At which biaxial strain in the (001) plane does the strain normal to the plane of HfTiO4 (P2_1) reach 1.372 %, within 0.100 %? This is answered by calculations with PET-OMat-S in UPET 0.3.1. Calculations are available only at the following settings: -1.6, -0.8, +0.8 and +1.6 %.

We begin at +1.6 %, which yields -1.190 %. Because a crystal that is stretched in a plane usually gets thinner across it, a result that is too low tells us which side to search next. The protocol takes +0.8 % and obtains -0.629 %.

From the last two results a linear estimate of -2.05 % follows. The nearest available setting to this is -1.6 %, which gives 1.340 %. That is within the tolerance, and no further run is needed.